The question addressed here is which of 11 films that contain mercury has an ionisation energy of 5.616 eV, within 0.030 eV. The ionisation energy is calculated with r2SCAN in VASP, one candidate at a time. The band gap of each candidate is known from earlier calculations and is listed below.

```
candidate	crystal structure	film	band gap (eV)
GaHgSbTe(11-20)	R3m	11.1 Å	0.87
HgCdTe2(11-20)	R3m	9.4 Å	1.26
MgHg2Te3(100)	I-4m2	6.9 Å	1.29
Hg5TeSe4(100)	I-4m2	6.6 Å	0.77
MgCdHg3S5(100)	Imm2	4.1 Å	1.87
CdHgTeS(11-20)	R3m	8.9 Å	1.43
ZnBeHgTe3(010)	Cm	8.5 Å	1.94
MgHgSe2(11-20)	R3m	10.7 Å	1.48
ZnHgTeSe(11-20)	P3m1	6.4 Å	1.82
HgS(10-10)	wurtzite	3.6 Å	1.16
ZnHg2Te3(010)	Imm2	13.8 Å	0.91
```

The choice is guided by earlier results for films that contain mercury, in which those with a larger band gap mostly also have a higher ionisation energy.

The first candidate is MgHg2Te3(100), whose ionisation energy comes out as 5.267 eV.

Since the value is too low, a candidate with a larger band gap follows, namely ZnHgTeSe(11-20) with 1.82 eV. The calculation gives 5.619 eV.

ZnHgTeSe(11-20) meets the target with 5.619 eV, after two runs.